# Finding a wanted elastic constant C44 among crystals that contain titanium

The task is to find, among 10 crystals that contain titanium, one with an elastic constant C44 of 105 GPa, to within 4 GPa. Each candidate needs its own LDA calculation in CP2K 2026.2. Earlier calculations give the mean nearest-neighbour distance for every candidate. We collect these values in the following table.

```
candidate              mean nearest-neighbour distance (Å)
ZrTiSe2S2 (P-3m1)                                     2.52
TiMoSeS3 (P3m1)                                       2.41
TiNiGe (half-Heusler)                                 2.39
Ti2CO (R-3m)                                          2.09
TiNiSi (half-Heusler)                                 2.36
ZrTiSe4 (P-3m1)                                       2.59
TiSiO4 (F-43m)                                        1.64
Mg2TiSiO6 (R3)                                        1.84
Ti2SeS3 (P3m1)                                        2.40
ZrTiPTe2 (R3m)                                        2.62
```

Among crystals that contain titanium, those with a larger mean nearest-neighbour distance mostly have a lower elastic constant C44 in earlier results, and this guides our choice. The first candidate is Ti2CO, and its elastic constant C44 comes out as 172 GPa. The result lies above the target. You move to a larger mean nearest-neighbour distance and pick ZrTiSe2S2 (2.52 Å), which yields 17 GPa. A straight line through the two latest results reaches the target at a mean nearest-neighbour distance of about 2.28 Å. The best match left is TiNiSi (2.36 Å), and it yields 114 GPa. The last two points suggest, on a straight line, a mean nearest-neighbour distance of roughly 2.37 Å. Among the remaining crystals TiNiGe is closest, at 2.39 Å. Its result is 105 GPa. That matches the target of 105 GPa, and the search ends after four runs.